This section seeks, among 11 crystals that contain aluminium, one whose effective hole mass is 1.830 mₑ within 0.070 mₑ. Each candidate is calculated in turn with mBJ in VASP. Before these calculations, all structures were relaxed with r2SCAN.

The table below lists the band gap of each candidate, taken from earlier calculations.

```
candidate	structure	band gap (eV)
Al3Ga3In2N8	Pm	2.04
Al3GaIn2Sb5As	Cm	0.90
Al2BN3	P6_3mc	5.59
Al3Ga3SbAs5	Cm	1.31
AlGa10InSb8As4	P1	0.65
AlGa2In3N6	Cm	2.04
YAl2BiO6	P-3m1	3.22
ScAl2BiO6	P-3m1	3.17
Zn2AlAuTe4	I-42m	1.68
Al3CuAs2S2	P-4m2	1.77
Sc3Al2GaN6	Pmm2	1.91
```

Among crystals that contain aluminium, a larger band gap has mostly gone with a larger effective hole mass in earlier results, and the choice of candidates follows this. A first calculation for Al3Ga3In2N8 yields 0.826 mₑ. With the value too low, ScAl2BiO6 follows, having a larger band gap of 3.17 eV. It gives 1.753 mₑ. From a straight line through the last two points, a band gap of about 3.26 eV should meet the target. The nearest candidate left is YAl2BiO6, at 3.22 eV, giving 1.918 mₑ. Taken together, the three runs narrow the expected band gap of the wanted crystal to the range between 3.17 eV and 3.22 eV, with 1.830 mₑ as the aim. None of the candidates not yet tried lies in that range, so the search stops here. The closest value obtained was 1.753 mₑ, for ScAl2BiO6.